**Finding the biaxial strain in the (001) plane at which WMoO6 (Pmc2_1) reaches a wanted minimum direct gap**

Using SIESTA 5.4.2 with vdW-DF-C09, we search for the biaxial strain in the (001) plane at which the minimum direct gap of WMoO6 (Pmc2_1) equals 2.299 eV, allowing 0.010 eV. We used structures previously relaxed at the rev-vdW-DF2 level. Runs can be performed at 0, +0.5, +1 and +1.5 %, but not at any intermediate setting.

A first run at 0 % gives 2.221 eV. The first run used an end setting of the range and gave a value that is too low, so only settings on one side remain. We therefore continue with +0.5 %, which gives 2.300 eV.

This lies within the tolerance, which completes the search. To hit 2.299 eV exactly, interpolation suggests a setting of about +0.494 %.